Using PET-OMat-S in UPET 0.3.1, I calculate the maximum zone-centre phonon frequency without LO shift of 9 crystals that contain thallium one by one until one comes to 310 cm⁻¹, within 20 cm⁻¹.

Here is the volume per atom of each candidate, as known from previous calculations.

| candidate | structure | volume per atom (Å³) |
|---|---|---|
| NaTl | Fd-3m | 28.04 |
| GaIn2TlSb4 | Pm | 35.44 |
| AlTlSeS | R3m | 22.84 |
| CaScTlN2 | R3m | 16.31 |
| Al2GaTlSb4 | P-4m2 | 32.22 |
| La2AlTlO6 | P4/mmm | 13.53 |
| TlBiS2 | R-3m | 27.72 |
| In2TlP3 | I-4m2 | 27.13 |
| Nd2Zn3Tl3 | Pmmm | 24.58 |

Earlier results for crystals that contain thallium show that those with a larger volume per atom mostly have a lower maximum zone-centre phonon frequency without LO shift. I use this to choose the next candidate.

I start with GaIn2TlSb4. The calculation gives 184 cm⁻¹. I need a higher value, so I go to a crystal with a smaller volume per atom. For Al2GaTlSb4, with 32.22 Å³, I get 309 cm⁻¹. This is the crystal I was looking for, so the search ends after two runs.